Which biaxial strain in the (001) plane gives MoCl3 (C2/m) a mean nearest-neighbour distance of 2.4262 Å, within 0.0005 Å? To find out, we calculate the mean nearest-neighbour distance with rVV10 in the unnamed plane-wave code at several settings. Only the settings -3.6, -2.4, -1.2 and 0 % are open to calculation, and no values in between can be tried.

The first run, at -3.6 %, gives 2.4233 Å.

So far the value is too low. Physics gives a clear hint here: stretching a crystal usually moves its atoms apart. Following that hint, we move to -2.4 % and obtain 2.4261 Å.

This is within the tolerance, and the search ends here after two runs.